**Crystals that contain phosphorus screened by minimum direct gap**

The question is which of 14 crystals that contain phosphorus reaches a minimum direct gap of 1.1 eV to within 0.2 eV. Candidates are calculated one after another with r2SCAN+rVV10 in VASP 6.6.1.

For each candidate, the formation energy is already available from previous calculations, as follows.

\begin{tabular}{lr}
\hline
candidate & formation energy (eV/atom) \\
\hline
BP (P-6m2) & -0.0800 \\
B3PN2 (R32) & -0.7275 \\
Al2B4P3N3 (Amm2) & -0.3981 \\
Ga2SbP (P-4m2) & -0.2751 \\
AsPTe2Se (R3m) & 0.0508 \\
In2AsP (Pmn2\_1) & -0.3465 \\
LaPbPI2 (P-6m2) & -0.7503 \\
Al2GaP3 (Imm2) & -0.6537 \\
SnPHO3 (Cc) & -1.7045 \\
Ga2PN (Amm2) & -0.0511 \\
GaB2PN2 (I-4m2) & -0.4468 \\
Al4As3P (Pc) & -0.6348 \\
AlP (zinc blende) & -0.7318 \\
AlB2PN2 (I-4m2) & -0.7728 \\
\hline
\end{tabular}

Earlier work on crystals that contain phosphorus shows that a higher formation energy is mostly found together with a smaller minimum direct gap, and this is used to direct the search.

The search starts with AlP, which gives 4.0 eV. The result exceeds the target. The next candidate therefore has a higher formation energy: AsPTe2Se (0.0508 eV/atom), which gives 0.6 eV. Linear estimate from the last two results: a formation energy of about -0.0643 eV/atom. The closest candidate left is Ga2PN, at -0.0511 eV/atom, which gives 0.2 eV. Ga2PN does not follow the working rule: its result lies further from the target. The formation energy cannot be the whole story, so the search proceeds. Since the value lies below the target, In2AsP is chosen for its lower formation energy of -0.3465 eV/atom. Its result is 0.5 eV. Below target. Next: Al4As3P, lower formation energy (-0.6348 eV/atom). Result: 1.7 eV. A straight line through the last two results puts the target at a formation energy of about -0.4907 eV/atom. Of the remaining candidates, GaB2PN2 (-0.4468 eV/atom) comes nearest, and it gives 1.2 eV. This crystal meets the target of 1.1 eV, which concludes the search after six runs.